**Heat capacity at 300 K across crystals of space group Pmmm and choice of a crystal with the wanted value**

Among 11 crystals of space group Pmmm, one with a heat capacity at 300 K of 16.59 J/(K·mol of atoms) to within 0.30 J/(K·mol of atoms) was sought. Candidates were calculated one at a time with PBEsol in VASP 6.6.1. Listed below is the mean nearest-neighbour distance for each candidate, as known from earlier calculations.

\begin{tabular}{lr}
\hline
candidate & mean nearest-neighbour distance (Å) \\
\hline
HfNbB4 & 2.01 \\
MgTiB4 & 1.96 \\
TaNbW2 & 2.77 \\
TiTaAl2 & 2.79 \\
Si3SnO8 & 1.81 \\
YScB4 & 2.07 \\
HfTaB4 & 2.01 \\
TiTaCu2 & 2.67 \\
ZrTa3C4 & 2.23 \\
Si3GeO8 & 1.79 \\
ScHfB4 & 2.04 \\
\hline
\end{tabular}

The choice of candidates was guided by earlier results for crystals of space group Pmmm, in which those with a larger mean nearest-neighbour distance mostly show a higher heat capacity at 300 K.

The first candidate is ZrTa3C4, with a calculated heat capacity at 300 K of 18.73 J/(K·mol of atoms).

Too high. A crystal with a smaller mean nearest-neighbour distance is chosen, HfNbB4 (2.01 Å), and gives 16.29 J/(K·mol of atoms).

This crystal is therefore the one sought, and the search ends here.